### Target strain normal to the plane for NbO2 (I4_1/a) through adjustment of the biaxial strain in the (001) plane

We want to find the biaxial strain in the (001) plane at which NbO2 (I4_1/a) has a strain normal to the plane of 1.697 %, give or take 0.200 %. The runs use MACE-MPA-0 in MACE. We can run the calculation at -1.5, -0.75, +0.75 and +1.5 %, and at no other setting.

Our starting point is -0.75 %, which gives 0.786 %.

The result so far is too low, and a crystal that is stretched in a plane usually gets thinner across it. On that basis the search continues with -1.5 %, which returns 1.565 %.

This is within the tolerance, so the search ends here.